Locating a prescribed band gap within crystals of space group Cm

Which of 9 crystals of space group Cm has a band gap of 0.81 eV, within 0.04 eV? The band gap is calculated with PBE in GPAW 26.7.0, one candidate at a time. The crystal structures were relaxed beforehand with r2SCAN+D3(BJ). Known beforehand for all candidates is the mean atomic mass, given here:

| candidate | mean atomic mass (u) |
|---|---|
| Ta2W2TeSe7 | 117.5 |
| ZrHf3Se3S5 | 85.3 |
| TiPt2Se4S2 | 90.9 |
| WMoS4 | 68.0 |
| In4TeSe2S | 97.1 |
| ZrHf3Te3Se3S2 | 109.2 |
| W4SeS7 | 86.6 |
| ZrHf3Te5Se3 | 125.1 |
| WMo3Se2S6 | 68.5 |

Previous results on crystals of space group Cm indicate that the band gap is mostly smaller when the mean atomic mass is higher. This trend directs the search.

The first candidate is TiPt2Se4S2. Its band gap comes out as 0.46 eV. Too low. A crystal with a lower mean atomic mass is chosen, WMo3Se2S6 (68.5 u), and gives 0.80 eV. With this result inside the tolerance, the crystal is identified and the search is complete after two runs.